This search goes through 11 crystals that contain iron, calculating the maximum atomic spin moment of each in turn with PBEsol in SIESTA, until one reaches 3.634 μB within 0.050 μB. The mean nearest-neighbour distance of each candidate is known from earlier calculations, as listed below.

```
candidate   structure  mean nearest-neighbour distance (Å)
FeCo3            R-3m                                 2.45
FeRu        CsCl type                                 2.53
TaFeO4           C2/m                                 1.91
FeRuBi2O6        C2/m                                 2.03
NbFeSn2O6      P4/mmm                                 2.09
FeCu          WC type                                 2.47
NaFeF3           Cmcm                                 2.10
Ba2NbFeO6      P4/mmm                                 2.14
MnFeBiSbO6         R3                                 2.01
FeCoPdPt         Pmmm                                 2.63
TiFe3O6            R3                                 1.92
```

Earlier results for crystals that contain iron show that those with a larger mean nearest-neighbour distance mostly have a smaller maximum atomic spin moment. This guides the choice.

First up: Ba2NbFeO6, with a maximum atomic spin moment of 3.445 μB. That is too low, so a crystal with a smaller mean nearest-neighbour distance is next: FeRuBi2O6, whose mean nearest-neighbour distance is 2.03 Å. It gives 3.228 μB. Contrary to the rule of thumb, FeRuBi2O6 takes the result away from the target, showing that mean nearest-neighbour distance is not the whole story. Searching continues. With the value too low, TaFeO4 is tried next for its smaller mean nearest-neighbour distance of 1.91 Å. Result: 4.017 μB. Linear estimate: a mean nearest-neighbour distance near 1.97 Å. The closest remaining candidate is MnFeBiSbO6 at 2.01 Å, which yields 3.537 μB. From the last two results, a straight line points to a mean nearest-neighbour distance near 1.99 Å. Running TiFe3O6, at 1.92 Å, gives 3.680 μB. The search ends here, after five runs: this crystal meets the target, 3.634 μB.